### Setting the pressure for a target mean nearest-neighbour distance in ZrN (rock salt)

The task is to find the pressure at which ZrN (rock salt) has a mean nearest-neighbour distance of 2.281 Å, within 0.002 Å. Calculations with PBE, run in CP2K 2026.2, provide the answer. The available runs cover 0, 4, 8 and 16 GPa and nothing in between.

A first run at 0 GPa returns 2.305 Å. The value so far is too high. Since pressure usually brings the atoms closer together, the next setting to try is 4 GPa, which gives 2.293 Å. The last two results, joined by a straight line, suggest about 8.0 GPa. At 8 GPa, the nearest setting on offer, the value is 2.282 Å. The value meets the target of 2.281 Å within the tolerance. The search is complete after three runs.